It is to be found which of 11 gallium interstitials reaches a defect formation energy of 1.47 eV to within 0.08 eV. For this, PBEsol calculations in GPAW are run on one candidate at a time.

Below, the candidates are listed together with their maximum shift of a host atom, known from earlier calculations.

```
candidate  crystal structure                                                                    defect  max. shift of a host atom (Å)
GaCuSe2                I-42d                                         Ga interstitial, cell of 33 atoms                           1.78
GaCuS2                 I-42d                                         Ga interstitial, cell of 33 atoms                           0.90
GaInAs2                   Pm                                         Ga interstitial, cell of 33 atoms                           0.18
Ga2SbAs                 P3m1                                         Ga interstitial, cell of 37 atoms                           0.14
Ga3AlAs4                 R3m                                         Ga interstitial, cell of 33 atoms                           0.27
GaAs                   I-4m2  Ga interstitial, −3% biaxial strain in the (001) plane, cell of 33 atoms                           0.19
GaAlP2                   R3m                                         Ga interstitial, cell of 29 atoms                           0.29
GaAl3As4               P-43m                                         Ga interstitial, cell of 33 atoms                           0.25
Ga2Cu                 P4/mmm                                         Ga interstitial, cell of 25 atoms                           0.20
Ga2SeS2                   Cc                                         Ga interstitial, cell of 31 atoms                           1.03
Ga2BiSe4              P4/nnc                                         Ga interstitial, cell of 29 atoms                           0.04
```

Earlier results for gallium interstitials show that those with a larger maximum shift of a host atom mostly have a higher defect formation energy. This trend is used to guide the choice of candidates.

A first calculation was made for the Ga interstitial in GaCuS2, giving 3.32 eV.

That is too high, so the next candidate should have a smaller maximum shift of a host atom: the Ga interstitial in Ga2BiSe4, with a maximum shift of a host atom of 0.04 Å. It gives 0.83 eV.

To bring the result up, a candidate with a larger maximum shift of a host atom is needed. The next calculation is for the Ga interstitial in GaAlP2, with a maximum shift of a host atom of 0.29 Å, and gives 3.19 eV.

A linear estimate from the last two results places the target near a maximum shift of a host atom of 0.11 Å. The closest remaining candidate is the Ga interstitial in Ga2SbAs, at 0.14 Å, for which 1.33 eV was obtained.

The linear estimate based on the last two results is a maximum shift of a host atom of about 0.15 Å. Since the Ga interstitial in GaInAs2, with 0.18 Å, comes nearest among the remaining candidates, it was chosen, and 1.49 eV was found.

Since this crystal meets the target, it is taken as the result of the search, which required five runs.